LAMMPS 22 Jul 2025 calculations with MEAM guide the search. The target is a volume per atom of 11.46 Å³ for Fe3Co2Ni (P2/m), within 0.02 Å³. We vary the biaxial strain in the (100) plane. Our data set gives results at -1, 0, +1 and +2 % only.

We begin with 0 %. This gives 11.59 Å³. Here stretching a crystal usually gives it more volume. Our result is too high, so −1 % is the sensible next step. It yields 11.45 Å³. This is close enough. We end the search here. An interpolation gives about −0.93 % for exactly 11.46 Å³.